To establish the biaxial strain in the (100) plane that gives ZrO2 (P4_2/nmc) a band gap of 3.95 eV, within 0.02 eV, a series of PBE calculations is run in VASP. Calculations are available only at -4.5, -3, -1.5 and 0 %.

The search begins at -3 %, where the result is 3.84 eV. The value lies below the target, but with only one point the direction in which to proceed is undetermined. A run at 0 % gives 4.02 eV. A straight line through the last two runs reaches the target at about -1.2 %. The nearest available setting lies at -1.5 %, where the result is 3.94 eV. The result meets the target of 3.95 eV within the tolerance, so the search stops after three runs.